# Search among crystals that contain boron for a target Debye temperature

The question was which of 12 crystals that contain boron came to a Debye temperature of 771.7 K, within 20.0 K. Candidates were calculated one after the other with PBEsol in VASP. For each candidate the volume per atom had been calculated before. The table gives these values.

```json
[
  {"candidate": "In3BSb4 (P-43m)", "volume per atom (Å³)": 29.8},
  {"candidate": "LiSnBO4 (I-4)", "volume per atom (Å³)": 11.1},
  {"candidate": "Al2BSbP2 (P3m1)", "volume per atom (Å³)": 19.8},
  {"candidate": "AlB2As3 (I-4m2)", "volume per atom (Å³)": 16.5},
  {"candidate": "Y2MgB6 (R-3m)", "volume per atom (Å³)": 11.1},
  {"candidate": "InB3N4 (P-43m)", "volume per atom (Å³)": 8.0},
  {"candidate": "GaBN2 (P3m1)", "volume per atom (Å³)": 8.6},
  {"candidate": "Al3BAs4 (P-43m)", "volume per atom (Å³)": 20.4},
  {"candidate": "Ga3BAs4 (P-43m)", "volume per atom (Å³)": 20.2},
  {"candidate": "TaAl2B6 (R-3m)", "volume per atom (Å³)": 8.7},
  {"candidate": "LuY2B6 (R-3m)", "volume per atom (Å³)": 11.5},
  {"candidate": "B3SbAsP (Imm2)", "volume per atom (Å³)": 14.2}
]
```

For crystals that contain boron, earlier results showed volume per atom and Debye temperature moving in opposite directions: where the volume per atom was larger, the Debye temperature was mostly lower. The candidates were chosen accordingly. The search began with Al3BAs4. Result: 422.5 K. Too low, so a crystal with a smaller volume per atom was taken next: TaAl2B6 (volume per atom 8.7 Å³). It gave 768.9 K. That matched the target of 771.7 K within the tolerance, and the search among crystals stopped here.